Search over strain along [0001] under uniaxial stress for a chosen mean nearest-neighbour distance of LiVO2 (R-3m)

At which strain along [0001] under uniaxial stress does the mean nearest-neighbour distance of LiVO2 (R-3m) come to 1.997 Å, within 0.001 Å? Calculations with PBEsol in Quantum ESPRESSO 7.5 answer this. Results are available for -3, -2, -1 and 0 %, and nowhere in between.

Starting at -1 % gives a value of 2.003 Å. So far the result is too high, and stretching a crystal usually moves its atoms apart. This points to -2 % as the next setting. It gives 2.000 Å.

A straight line through the last two runs reaches the target at about -3.0 %. The nearest available setting is -3 %, which gives 1.997 Å. That result is close enough to 1.997 Å, and the search stops after three runs.